**Finding a crystal with a chosen minimum optical phonon frequency among crystals of space group Pmn2_1**

Among 12 crystals of space group Pmn2_1, we want the one that reaches a minimum optical phonon frequency of 29.52 cm⁻¹, within 3.00 cm⁻¹. We compute the minimum optical phonon frequency with PBE in Quantum ESPRESSO 7.5, one crystal after another. The table below collects the volume per atom of each candidate, as earlier calculations give it.

```json
[
  {"candidate": "Zr2SiPb", "volume per atom (Å³)": 21.516},
  {"candidate": "AlHO2", "volume per atom (Å³)": 7.267},
  {"candidate": "InAlN2", "volume per atom (Å³)": 13.056},
  {"candidate": "NbVO5", "volume per atom (Å³)": 13.555},
  {"candidate": "InHO2", "volume per atom (Å³)": 10.399},
  {"candidate": "Cd2SeS", "volume per atom (Å³)": 27.943},
  {"candidate": "Al2SeS", "volume per atom (Å³)": 25.505},
  {"candidate": "ZnCdTe2", "volume per atom (Å³)": 32.832},
  {"candidate": "CdZnS2", "volume per atom (Å³)": 22.937},
  {"candidate": "FeSbAs", "volume per atom (Å³)": 17.770},
  {"candidate": "In2AsN", "volume per atom (Å³)": 21.723},
  {"candidate": "MnCdS2", "volume per atom (Å³)": 24.041}
]
```

We lean on a trend from earlier results. In crystals of space group Pmn2_1, the ones with a larger volume per atom mostly show a lower minimum optical phonon frequency, and that tells us where to look.

Our first calculation, for FeSbAs, gives a minimum optical phonon frequency of 91.80 cm⁻¹. That lands too high. We choose Al2SeS, which has a larger volume per atom of 25.505 Å³, and get 63.05 cm⁻¹. Too high. We move to a larger volume per atom and take Cd2SeS, whose volume per atom is 27.943 Å³. It gives 39.24 cm⁻¹. That is too high, so we pick a crystal with a larger volume per atom: ZnCdTe2, at 32.832 Å³, which gives 28.88 cm⁻¹. This crystal meets 29.52 cm⁻¹, and we need to look no further.